### Tuning the density of AlN (wurtzite) through the biaxial strain in the (0001) plane

This study searches for the biaxial strain in the (0001) plane that brings the density of AlN (wurtzite) to 3.25 g/cm³, to within 0.01 g/cm³, using LAK calculations in VASP. Runs can be performed at -1.5, -0.75, 0, +0.75 and +1.5 %, and at no settings in between.

Starting from -1.5 %, the first result is 3.32 g/cm³. At this point the result is too high. It is known that stretching a crystal usually lowers its density. This points the search toward -0.75 %, where the value is 3.29 g/cm³. From the last two runs, a linear estimate puts the target at about +0.25 %. The closest setting available is 0 %, and there the result is 3.25 g/cm³. With 3.25 g/cm³ at 0 %, the target of 3.25 g/cm³ is met. The search took three runs.

Each run mentioned above appears in the table that follows, in the order in which it was performed.

```
strain (%)  density (g/cm³)
-1.5                   3.32
-0.75                  3.29
0                      3.25
```